Which strain along [1-100] under uniaxial stress brings the band gap of SiO2 (P6_222) to 5.33 eV? We accept anything within 0.01 eV. To find out, we run PBEsol in GPAW. There are runs at 0, +1.5, +3 and +4.5 %. Those are the only settings we can use.

The search begins at 0 %, which gives 5.47 eV. With the extreme setting yielding an excessive value in the first run, the remaining candidates all lie on a single side. The subsequent calculation at +3 % returns 5.40 eV. We moved toward the target but stopped short. The next run is at +4.5 %, further on. That gives 5.33 eV. This meets the target 5.33 eV within the tolerance. No more runs are needed.

This table puts every run from the text in one place. It keeps the order in which they ran.

| strain (%) | band gap (eV) |
|---|---|
| 0 | 5.47 |
| 3 | 5.40 |
| 4.5 | 5.33 |